Target: a volume per atom of 34.96 Å³ ± 0.03 Å³ for Tl2CdSnTe4 (I-42m), by adjusting the strain along [110] under uniaxial stress. Calculations: MACE-MPA-0, MACE. The calculations can be run at -1.5, -0.75, 0, +0.75 and +1.5 % and at no other settings.

The search begins at 0 %, with a result of 35.22 Å³.

So far the result is too high. It is known that stretching a crystal usually gives it more volume, so -0.75 % is the next setting to try. It gives 35.09 Å³.

A linear estimate from the last two points puts the target near -1.50 %. We run at -1.5 %, the closest setting, and get 34.95 Å³.

This matches the target of 34.96 Å³ within tolerance. The search stops after three runs.